Task: find the share of Ti replaced by Cr at which TiN (rock salt) has a volume per atom of 9.536 Å³ (tolerance 0.030 Å³). Calculations are run with BEEF-vdW in VASP 6.6.1. Calculations can be carried out at 0, 25, 50, 75 and 100 % and at no other settings.

Run 1, at 75 %: 9.218 Å³. This is too low. The direction is not known from one run, so a second run is made at 50 %. It gives 9.323 Å³. Right direction, too short a step. A run further on, at 25 %, gives 9.465 Å³. Not far enough yet. The next run is at 0 %: 9.634 Å³. The target of 9.536 Å³ is bracketed by the results for 0 % and 25 %, and these settings are neighbours, but both results are outside the tolerance. The search therefore ends without a setting. The closest result is 9.465 Å³, obtained with 25 %. A straight line between the two results gives about 14 %.